The question addressed here is at which biaxial strain in the (001) plane the strain normal to the plane of AlP (zinc blende) comes to -0.9 %, allowing a deviation of 0.1 %. Calculations with r2SCAN, run in VASP, are used to answer it. Runs can be carried out at -1, -0.5, +0.5 and +1 % and at no other settings.

The search begins at -0.5 %, where the result is 0.5 %.

The value so far was too high, and since a crystal that is stretched in a plane usually gets thinner across it, the search moved to +1 %, which gave -1.0 %.

This is within the tolerance of the target, so the search ended here after two runs.

If the runs are interpolated, exactly -0.9 % is expected at about +0.900 %.